# Selecting from crystals of space group R3m that contain sulfur by minimum direct gap

Among 11 crystals of space group R3m that contain sulfur, we look for a minimum direct gap of 1.62 eV within 0.02 eV, computing each candidate with PBE+D3 in GPAW 26.7.0. The structures come from a prior relaxation with PBE+D3(BJ). Each candidate comes with a known mean atomic mass, as listed here:

```json
[
  {"candidate": "Bi2TeSeS", "mean atomic mass (u)": 131},
  {"candidate": "GaInS2", "mean atomic mass (u)": 62},
  {"candidate": "In2SeS", "mean atomic mass (u)": 85},
  {"candidate": "GaInSeS", "mean atomic mass (u)": 74},
  {"candidate": "CdSnS2", "mean atomic mass (u)": 74},
  {"candidate": "Sb2Te2S", "mean atomic mass (u)": 106},
  {"candidate": "GaS", "mean atomic mass (u)": 51},
  {"candidate": "Bi2Te2S", "mean atomic mass (u)": 141},
  {"candidate": "Sb2TeSeS", "mean atomic mass (u)": 96},
  {"candidate": "BiSbS3", "mean atomic mass (u)": 85},
  {"candidate": "InS", "mean atomic mass (u)": 73}
]
```

Among crystals of space group R3m that contain sulfur, a higher mean atomic mass has mostly gone together with a smaller minimum direct gap in earlier results, and the search makes use of this.

For GaInSeS, the first candidate, we obtain a minimum direct gap of 0.58 eV. Since the result is too low, we go to a lower mean atomic mass: GaInS2, at 62 u, gives 0.94 eV. Too low. Next comes GaS, with a lower mean atomic mass of 51 u. We obtain 1.61 eV. With its value inside the tolerance around the target of 1.62 eV, this crystal completes the search after three runs.